Search over biaxial strain in the (110) plane for Al5As2P3 (I-4m2), target minimum direct gap 2.15 eV within 0.01 eV, using HSEsol in VASP. The input structures are r2SCAN relaxed structures. Only -2.25, -1.5, -0.75 and 0 % are available as settings.

Run 1, at 0 %, gives 2.19 eV.

With the first run at an end of the range and its value too high, only one direction is left. Running -0.75 % gives 2.13 eV.

The search ends with no setting in tolerance. The results for the neighbouring settings -0.75 % and 0 % bracket the target of 2.15 eV. -0.75 % comes closest, at 2.13 eV. Interpolating linearly between them gives about -0.50 %.